Runs with PBEsol in VASP 6.6.1 were carried out on Ga3Sb2As (P3m1) to find the strain along [1-100] under uniaxial stress that gives a volume per atom of 26.60 Å³, within 0.03 Å³. Only the settings 0, +1.2, +2.4 and +3.6 % are available for the runs.

A first run was made at +3.6 %, giving 27.10 Å³. The value obtained so far is too high. Since stretching a crystal usually gives it more volume, the next run is made with +1.2 %, which gives 26.76 Å³. The linear estimate based on the last two runs is about +0.1 %. Since 0 % is the nearest available setting, it was chosen, giving 26.60 Å³. The result lies within the tolerance of the target, and no further runs are made. In total, three runs were required.